**Tuning the maximum atomic spin moment of VSe2 (single layer) by strain along a shortest lattice vector under uniaxial stress**

At which strain along a shortest lattice vector under uniaxial stress does VSe2 (single layer) have a maximum atomic spin moment of 0.61 μB? Tolerance 0.01 μB. Runs use PBEsol in VASP. Relaxation was done separately, with PBE. The available settings are -3, -1.5, 0, +1.5 and +3 %. Nothing in between can be run.

Initial setting 0 %. Got 0.64 μB.

Too high. Probe at -1.5 % to find the direction. It gives 0.59 μB. The search ends here. The results for -1.5 % and 0 % bracket 0.61 μB, but both miss the tolerance. -1.5 % comes closest with 0.59 μB. A line through the two results hits 0.61 μB near -0.9 %.